# Finding the biaxial strain in the (100) plane that gives PtRhMo2 (Pmm2) a chosen volume per atom

For PtRhMo2 (Pmm2), the volume per atom depends on the biaxial strain in the (100) plane. The search seeks a volume per atom of 14.561 Å³, within 0.020 Å³. The calculations use GPAW 26.7.0 with PBEsol. Runs can be made at -1.6, -0.8, 0, +0.8 and +1.6 % only.

The search starts at 0 %. This gives 14.651 Å³. So far the value was too high. The search moved to −1.6 % because stretching a crystal usually gives it more volume. This run gave 14.493 Å³. A straight line through the last two runs reaches the target at about −0.91 %. The nearest available setting is −0.8 %. It gives 14.564 Å³. At −0.8 %, the result of 14.564 Å³ meets the target of 14.561 Å³. The search ends after three runs.